The biaxial strain in the (001) plane required for the strain normal to the plane of YInN2 (P4/mmm) to reach -1.10 %, within a tolerance of 0.10 %, is located by a series of PBE runs in Quantum ESPRESSO. Runs could be performed at -2, -1, +1 and +2 % only.

The search is started at -1 %, where 0.73 % is obtained. The current value was too high. Given that a crystal that is stretched in a plane usually gets thinner across it, a run at +2 % was carried out, and -1.35 % was found. With the target enclosed by the results at -1 % and +2 %, the next calculation is made at +1 %, between the two, and gives -0.70 %. No setting meets the tolerance. The neighbouring settings +1 % and +2 % give results either side of the target of -1.10 %, but neither lies close enough. The nearer is +2 %, with -1.35 %, and a straight line between the two results reaches -1.10 % at about +1.6 %.